### Finding the thickness of a film with (001) faces that gives Rh2WO6 (P4_2/mnm) a specified mean nearest-neighbour distance

The task is to find the thickness of a film with (001) faces at which the mean nearest-neighbour distance of Rh2WO6 (P4_2/mnm) reaches 1.9002 Å, within 0.0010 Å. This is answered by calculations with r2SCAN in the unnamed code. A run may be performed at each of the settings 4.5, 9, 13.5 and 18 Å, but at no other setting.

The initial calculation at 18 Å yields 1.9281 Å. The first run, at the extreme setting, gave a value that was too high, which leaves only one direction open. The run at 9 Å comes next and yields 1.9122 Å. The last step was in the right direction but not large enough, and the next run, at 4.5 Å, gives 1.9005 Å. The result agrees with the target of 1.9002 Å within the tolerance, so the search is complete after three runs.